We want the biaxial strain in the (110) plane at which MnAl2Co (P4/mmm) has a Fermi velocity of 2.956 ×10⁵ m/s, to within 0.040 ×10⁵ m/s. The runs use PBEsol in VASP 6.6.1. The available settings are -2.4, -1.2, 0, +1.2 and +2.4 %. There are no runs at any other setting.

At 0 %, the result is 3.045 ×10⁵ m/s.
-2.4 % next, since the result is too high and a single run shows no direction. It gives 3.176 ×10⁵ m/s.
A linear estimate from the last two runs gives about +1.6 %. The closest available setting is +1.2 %, and it gives 2.848 ×10⁵ m/s.
So the target of 2.956 ×10⁵ m/s is bracketed by the neighbours 0 % and +1.2 %, yet both fall outside the tolerance. That ends the search with no setting found. 0 % is closest, giving 3.045 ×10⁵ m/s. On a straight line between the two, the target would sit at about +0.5 %.

The table below repeats each run from the text above, in chronological order.

| strain (%) | mean Fermi velocity (×10⁵ m/s) |
|---|---|
| 0 | 3.045 |
| -2.4 | 3.176 |
| 1.2 | 2.848 |